It is to be determined at which pressure a volume per atom of 10.640 Å³ ± 0.030 Å³ is obtained for YAl4BN6 (P3m1). PBE calculations are run in VASP 6.6.1 for this. The runs are restricted to 0, 3, 6 and 12 GPa.

A first run at 0 GPa gives 11.005 Å³. It is known that pressure lowers the volume per atom. With the current value too high, the search was therefore moved to 6 GPa, which gave 10.654 Å³. With this, the target of 10.640 Å³ is met within the tolerance, and the search is ended.